From 10 crystals of space group R3m, a crystal with a Debye temperature of 252 K, within 10 K, is to be found. Candidates are calculated singly with PET-OMAD-S in UPET. Each candidate is listed below together with its known mean atomic mass.

```
candidate    mean atomic mass (u)
Al2NiCu                      44.1
BeHg3SeS3                    98.2
Al3InBAs5                    58.1
PtPbTeSe                    152.2
Al2CuAg                      56.3
Cd2PCl                       72.8
In5As2P2N                    80.0
ZrHf2N4                      72.0
AlGaB2N4                     21.8
Ti2Ta3Si2C3                  73.1
```

Earlier results for crystals of space group R3m show that those with a higher mean atomic mass mostly have a lower Debye temperature. This is used to guide the choice of candidates.

The first candidate is ZrHf2N4, with a Debye temperature of 513 K. The result is too high. In5As2P2N, whose mean atomic mass is higher at 80.0 u, follows and gives 258 K. This matches 252 K within the tolerance, so the search is concluded with this crystal.